Finding the share of Ga replaced by In that gives AlGa3O6 (Cm) the wanted mean nearest-neighbour distance

This entry tracks the search for the share of Ga replaced by In that brings the mean nearest-neighbour distance of AlGa3O6 (Cm) to 1.872 Å, within 0.007 Å, using r2SCAN calculations in the unnamed plane-wave code. The available runs cover 0, 33.3, 66.7 and 100 %, and nothing in between or beyond.

Starting at 100 %, we get 1.992 Å. An extreme setting was tried first. The value there is too high. Only one direction is left open. Setting 66.7 % is run next. It yields 1.944 Å. That moved toward the target but fell short, so we continue to 33.3 % and get 1.876 Å. It is within the tolerance, so the search is done after three runs.